### A crystal with the wanted minimum direct gap among crystals of four elements

Goal: among 12 crystals of four elements, find one with a minimum direct gap of 1.2 eV (tolerance 0.1 eV). Each candidate is calculated separately in the unnamed code at the PBEsol level.

Each candidate already has a calculated mean nearest-neighbour distance. These are:

| candidate | mean nearest-neighbour distance (Å) |
|---|---|
| RbKPb2I6 (P4/mmm) | 3.38 |
| YScInN3 (I4mm) | 2.25 |
| HfTiSn2O6 (I4mm) | 2.00 |
| InPbAsSe (R3m) | 2.72 |
| YSc3Al2N6 (C2/m) | 2.10 |
| Cd2SiGeO6 (R3) | 1.89 |
| Ti2GePbO6 (P4/mmm) | 2.09 |
| GaPb2SbO6 (P4/mmm) | 2.11 |
| AlAsN2O (Cc) | 1.74 |
| Y2ScGaN4 (Cm) | 2.17 |
| Ca3ZrHf2O9 (P4/mmm) | 2.21 |
| ZrSi3Ge2N8 (Pm) | 1.78 |

Choice of candidate uses a trend from earlier results: among crystals of four elements, those with a larger mean nearest-neighbour distance mostly have a smaller minimum direct gap. For HfTiSn2O6, taken first, the minimum direct gap is 2.3 eV. Since the value is too high, a crystal with a larger mean nearest-neighbour distance is chosen next. This is YScInN3, with 2.25 Å, and it gives 0.6 eV. The last two results, joined by a straight line, point to a mean nearest-neighbour distance of about 2.16 Å. Taking Y2ScGaN4, at 2.17 Å, gives 1.2 eV. That matches. Search done after three runs.